The biaxial strain in the (010) plane is sought at which MgSiO3 (P2_1/c) has a volume per atom of 10.31 Å³, with a tolerance of 0.02 Å³. Calculations with PBEsol in the unnamed code decide the question. Only the settings -1.6, -0.8, 0, +0.8 and +1.6 % can be computed.

A first calculation at 0 % returns 10.44 Å³. It is known that stretching a crystal usually gives it more volume. With the present value too high, the next run uses −0.8 % and gives 10.35 Å³. The change was in the correct direction but too small. Continuing to −1.6 % gives 10.25 Å³. None of the available settings gives a result within the tolerance of the target value. The results for −1.6 % and −0.8 %, which are neighbours, enclose 10.31 Å³. The closer one belongs to −0.8 % and amounts to 10.35 Å³. Linear interpolation places the target at about −1.12 %.